## Finding the share of Te replaced by Se that gives CdTe (zinc blende) a chosen Debye temperature

We want to find the share of Te replaced by Se at which CdTe (zinc blende) has a Debye temperature of 147 K, give or take 2 K. To get there we run PBE calculations in SIESTA 5.4.2. Keep in mind that runs are possible only at 0, 25, 50, 75 and 100 %, and at no other setting.

The first run is at 75 %, and it gives 171 K. The result is too high, and we need a second point to know which way to move. At 50 % we get 162 K. Putting a straight line through the last two results puts the target at roughly 8 %. The closest setting is 0 %, and there we get 142 K. We know the answer lies somewhere between 0 % and 50 %. So we pick 25 % in that range and get 148 K. This result is close enough to the target of 147 K, which ends the search. Between the runs, we can interpolate: exactly 147 K would come at about 20.8 %.